**Finding the biaxial strain in the (001) plane for a target mean nearest-neighbour distance in RuO2 (rutile)**

At which biaxial strain in the (001) plane does the mean nearest-neighbour distance of RuO2 (rutile) reach 1.9048 Å, within 0.0010 Å? We answer this with PBEsol calculations in the unnamed plane-wave code. Only the settings -2.25, -1.5, -0.75 and 0 % are available for runs.

A first run at 0 % yields 1.9336 Å. Stretching a crystal usually moves its atoms apart. With the value so far too high, the search continues at -0.75 %, which yields 1.9240 Å. A straight line through the last two runs reaches the target at about -2.25 %. The nearest available setting is -2.25 %, which gives 1.9048 Å. The result lies within the tolerance, and the search ends after three runs.